Here is the question. Which of these 13 films that contain germanium has a work function of 4.76 eV, within 0.05 eV? We calculate the work function one candidate at a time, with PBEsol in GPAW 26.7.0. Earlier calculations already give the mean nearest-neighbour distance for each candidate. The table shows them.

| candidate | crystal structure | film | mean nearest-neighbour distance (Å) |
|---|---|---|---|
| Si2GeC(010) | Cm | 8.6 Å | 2.01 |
| Li2AgGe(110) | Heusler | 8.7 Å | 2.70 |
| Ru2SiGe(100) | P2_1 | 14.3 Å | 2.43 |
| YTiGe(100) | P4/nmm | 8.0 Å | 2.73 |
| Ca2GeSn(010) | – | 9 Å, Ca at the surface | 2.87 |
| GeBiTe2(11-20) | R-3m | 6.2 Å | 2.96 |
| NbReGe4(100) | C2/m | 8.3 Å | 2.65 |
| Fe3Ge(111) | Cu3Au type | 6.2 Å | 2.50 |
| TiGeSb(100) | P4/nmm | 7.4 Å | 2.68 |
| MnAlGe(100) | – | 8 Å, Mn at the surface | 2.48 |
| CaGe2(10-10) | P6_3mc | 13.8 Å | 2.65 |
| Si4GeC(010) | Imm2 | 5.4 Å | 2.15 |
| NiGe(100) | Pnma | 10.7 Å | 2.34 |

Among films that contain germanium, earlier results link the two properties. A larger mean nearest-neighbour distance mostly comes with a smaller work function. That guides the next choice.

We start with MnAlGe(100). The result is 4.64 eV.

That is too low. So we want a crystal whose mean nearest-neighbour distance is smaller. We take NiGe(100), with a mean nearest-neighbour distance of 2.34 Å. It gives 4.73 eV.

This is close enough to 4.76 eV. So this crystal is the one we wanted.